### Matching a desired Young's modulus within a set of crystals that contain arsenic

In this example we ask which of 15 crystals that contain arsenic has a Young's modulus of 69 GPa, within 1 GPa. The Young's modulus is calculated for one candidate at a time, using GFN1-xTB in tblite.

We start from earlier calculations, which provide the mean nearest-neighbour distance of each candidate. The following table summarizes them.

| candidate | structure | mean nearest-neighbour distance (Å) |
|---|---|---|
| AlGa3SbAsP2 | Pmm2 | 2.4503 |
| Al2Ga4SbAs2P3 | Cm | 2.4371 |
| Ga4SbAs2P | I-42m | 2.4850 |
| Al5As4P | Cm | 2.3946 |
| Ga3InAs4 | P3m1 | 2.4859 |
| Al3GaAs2P2 | Pm | 2.3894 |
| Al6AsP5 | Pmm2 | 2.3942 |
| Al8AsP7 | R3 | 2.3541 |
| Al2Ga6As7P | P3m1 | 2.4555 |
| AlGa4As3P2 | Cm | 2.4309 |
| Al3Ga3As5N | Pmm2 | 2.3518 |
| Al2AsP | C2 | 2.3877 |
| Al4As3P | Pc | 2.3893 |
| In4AsP2N | R3m | 2.4595 |
| AlGa5SbAs5 | Pm | 2.4794 |

It helps to know a trend seen in earlier results for crystals that contain arsenic: a larger mean nearest-neighbour distance usually comes with a lower Young's modulus. We rely on this trend when picking candidates.

For the first run we choose Al3Ga3As5N, and obtain 74 GPa. The result lies above the target. We therefore turn to Al2AsP, which has a larger mean nearest-neighbour distance of 2.3877 Å, and obtain 86 GPa. Against our expectation, Al2AsP takes us further from the target. Evidently the mean nearest-neighbour distance does not determine the result on its own. Since the value is too high, the next candidate should have a larger mean nearest-neighbour distance. We take Al2Ga6As7P (2.4555 Å) and find 75 GPa. This is too high, so we next choose a crystal with a larger mean nearest-neighbour distance: AlGa5SbAs5, whose mean nearest-neighbour distance is 2.4794 Å. It gives 69 GPa. Its value matches the target of 69 GPa within the tolerance, so this crystal is the one we sought.